Searching crystals of space group Pmn2_1 for a target minimum optical phonon frequency

Which of 14 crystals of space group Pmn2_1 has a minimum optical phonon frequency of 16.06 cm⁻¹, within 3.00 cm⁻¹? We calculate the minimum optical phonon frequency one candidate at a time with SevenNet-0 in SevenNet 0.13.0. The known mean atomic mass of every candidate appears in the following table.

| candidate | mean atomic mass (u) |
|---|---|
| PdRuSiGe | 77.1 |
| InNi2Sb | 88.5 |
| Ni2SiGe | 54.5 |
| Pt2SiGe | 122.7 |
| Pd4SiGe | 87.7 |
| NiPtSiGe | 88.6 |
| HfNiSi2 | 73.3 |
| NaBiSeS | 85.8 |
| LuTaO4 | 70.0 |
| TiCo2MoSi2 | 53.0 |
| Pd2SiGe | 78.4 |
| MgCuO2 | 30.0 |
| NiRuSi2 | 54.0 |
| Si3Sn | 50.7 |

The choice of candidates follows earlier results for crystals of space group Pmn2_1, in which those with a higher mean atomic mass mostly show a lower minimum optical phonon frequency.

1. Our first calculation, for MgCuO2, yields 65.95 cm⁻¹.
2. Since the value is too high, we try LuTaO4, which has a higher mean atomic mass (70.0 u). It gives 17.06 cm⁻¹.

LuTaO4 meets the target with 17.06 cm⁻¹, after two runs.